The task is to find the pressure that brings the lattice parameter b of AlB2N3 (Cm) to 7.9407 Å, within 0.0030 Å, using rev-vdW-DF2 in VASP. The runs available to us cover 0, 3, 6 and 12 GPa, and nothing in between.

We start at 3 GPa and get 7.9223 Å. So far the result is too low. We know that pressure usually shortens the lattice parameters. That points us to 0 GPa, which comes out at 7.9408 Å. So we are within the tolerance of the target and can stop here.